Which share of S replaced by Se gives S (P3_121) a mean nearest-neighbour distance of 2.465 Å, within 0.020 Å? Calculations with PBE+D4, carried out in CP2K, settle this. No settings other than 0, 33.3, 66.7 and 100 % can be run.

Starting at 33.3 %, the calculation returns 2.153 Å. Since the value is too low and one run gives no trend, a further run follows at 0 %. It gives 2.095 Å. The last change took the value further from the target. The setting is moved to the other side, to 66.7 %. The result is 2.292 Å. The last step went the right way but not far enough. The next run is at 100 %, further on. It gives 2.467 Å. With this value the target is reached within the tolerance. The search is complete.